We want to find, among 11 crystals of space group P2_1/c, one with a band gap of 3.55 eV, give or take 0.10 eV. Candidates are calculated one after another with PBE in CP2K. Structures were not relaxed in these runs but taken from a prior relaxation with PBEsol. The following table lists the candidates together with their mean atomic mass, known beforehand.

| candidate | mean atomic mass (u) |
|---|---|
| BaPSe3 | 81.0 |
| HgPdO2 | 84.8 |
| BaPTe3 | 110.2 |
| LiYO2 | 32.0 |
| BaPO3 | 43.3 |
| SrMgO4 | 29.3 |
| CaMgO4 | 21.4 |
| BaPS3 | 52.9 |
| LaTaO4 | 64.0 |
| OsSbSe | 130.3 |
| PdPtSe2S2 | 87.3 |

Earlier results for crystals of space group P2_1/c show that those with a higher mean atomic mass mostly have a smaller band gap, which guides the choice.

1. The first candidate is BaPO3, and its band gap comes out as 5.33 eV.
2. The result is too high. Choosing a higher mean atomic mass, we take BaPSe3, whose mean atomic mass is 81.0 u, and get 2.08 eV.
3. The linear estimate from the last two results is a mean atomic mass of about 63.9 u. The closest remaining candidate is LaTaO4, at 64.0 u, which gives 3.56 eV.

That makes this the crystal we were after, and the search is complete.